**The substitution energy of point defects in crystals that contain molybdenum and the closest match to a target**

Among 13 point defects in crystals that contain molybdenum, which one reaches a substitution energy of 1.469 eV within 0.200 eV? r2SCAN+D3(BJ) calculations in the unnamed plane-wave code test one candidate at a time.

The table gives the change in volume per atom of the candidates, known from earlier calculations.

| candidate | crystal structure | defect | change in volume (%) |
|---|---|---|---|
| W2Mo2Te5Se3 | Pm | As-doped, cell of 24 atoms | -2.320 |
| AlMoB | Cmcm | Cl-doped, cell of 30 atoms | 5.091 |
| ZrMo3Te8 | Pm | Bi-doped, cell of 24 atoms | 0.480 |
| W3MoTe4S4 | Pm | As-doped, cell of 24 atoms | -0.535 |
| MoTe4Br | P-1 | P-doped, cell of 24 atoms | -2.006 |
| MoSeS | P-6m2 | Cl-doped, cell of 24 atoms | -1.262 |
| Nb2WMoS8 | Pmm2 | Se-doped, cell of 24 atoms | 0.963 |
| NbW2MoSe8 | P3m1 | Sb-doped, cell of 48 atoms | 2.114 |
| WMoS4 | P-3m1 | Br-doped, cell of 48 atoms | 0.441 |
| WMoTe2S2 | Cm | Al-doped, cell of 36 atoms | 0.408 |
| W3MoS8 | P-6m2 | Cl-doped, cell of 36 atoms | -0.115 |
| TaMoSe2S2 | P-6m2 | As-doped, cell of 24 atoms | 0.728 |
| NbWMo2S8 | Pm | P-doped, cell of 36 atoms | -0.534 |

Among point defects in crystals that contain molybdenum, a larger change in volume per atom has mostly gone with a higher substitution energy in earlier results, and the search uses this as a guide.

The search starts with As-doped W2Mo2Te5Se3, which gives 0.551 eV.

Since the value lies below the target, Cl-doped MoSeS is chosen next for its larger change in volume per atom of -1.262 %. It yields 0.591 eV.

The value is too low. With a larger change in volume per atom of -0.115 %, Cl-doped W3MoS8 is next and gives 1.603 eV.

This is the crystal that was looked for, and the search stops here.